The aim is to find the biaxial strain in the (100) plane that brings the volume per atom of La2CuO4 (I4/mmm) to 14.61 Å³, within 0.02 Å³. We answer this with r2SCAN in VASP 6.6.1. The available settings are limited to -0.8, 0, +0.8 and +1.6 %.

The search begins at 0 %, which gives 14.34 Å³. We know that stretching a crystal usually gives it more volume. As the present value is too low, the search continues with +1.6 % and obtains 14.60 Å³. The result meets the target of 14.61 Å³ within the tolerance, so the search stops after two runs.